## Screening of crystals that contain ruthenium for density of states near the Fermi level

The objective is to find, among 11 crystals that contain ruthenium, a crystal whose density of states near the Fermi level is 0.332 states/eV per atom within 0.040 states/eV per atom. Each candidate is calculated separately with PBEsol in GPAW.

Earlier calculations provide the mean nearest-neighbour distance for each candidate. These values are given in the following table.

```
candidate              mean nearest-neighbour distance (Å)
Al4NiPtRu2 (R-3m)                                   2.5172
NaRu3Si2 (P6/mmm)                                   2.5437
SrRuO3 (P4/mbm)                                     2.0858
TiTaCo5Ru (Pmm2)                                    2.5232
TaRuPb2O6 (P4/mmm)                                  2.1208
Al4NiIrRu2 (R-3m)                                   2.5218
AgRu (P4/mmm)                                       2.6190
RuMoSi (half-Heusler)                               2.4909
YRhRu2Si2 (Cmmm)                                    2.5233
AlRuBi2O6 (R-3m)                                    2.0031
TaRuWMo (F-43m)                                     2.7167
```

Within crystals that contain ruthenium, earlier results show a higher density of states near the Fermi level for most of those with a larger mean nearest-neighbour distance. This serves as a guide in choosing among the candidates.

A first calculation, for TiTaCo5Ru, gives 1.167 states/eV per atom.

With the result too high, a candidate with a smaller mean nearest-neighbour distance is selected, namely AlRuBi2O6 at 2.0031 Å. It yields 0.321 states/eV per atom.

The search is therefore complete, with this crystal as the result after two runs.